Finding a crystal with a chosen mean nearest-neighbour distance among crystals that contain antimony

This search goes through 10 crystals that contain antimony to find one with a mean nearest-neighbour distance of 2.937 Å within 0.030 Å. The calculations use MACE-MPA-0 in MACE 0.3.16, one crystal at a time.

For all candidates, the mean atomic mass is known in advance. The values are as follows.

| candidate | structure | mean atomic mass (u) |
|---|---|---|
| K5AuSb2 | R-3m | 79.50 |
| Si5GeSb8 | Pm | 84.80 |
| K2TaSbO6 | Fm-3m | 47.69 |
| AlGa2In3Sb6 | P31m | 103.45 |
| Al2GaSb3 | Cm | 81.49 |
| B3SbAs2 | P3m1 | 50.67 |
| Mg3BiSb | P3m1 | 80.73 |
| B4Sb2AsN | R3m | 46.96 |
| Al2In6Sb5As3 | C2 | 98.53 |
| Al8SbAs7 | Pm | 53.88 |

Since earlier results for crystals that contain antimony show that a higher mean atomic mass mostly goes with a larger mean nearest-neighbour distance, the mean atomic mass serves as a guide in this search.

1. For Al8SbAs7, the first crystal calculated, the result is 2.484 Å.
2. Since the value is too low, the next candidate is Mg3BiSb, with a higher mean atomic mass of 80.73 u. Its result is 2.947 Å.

This crystal is the one sought, and the search ends with two runs in total.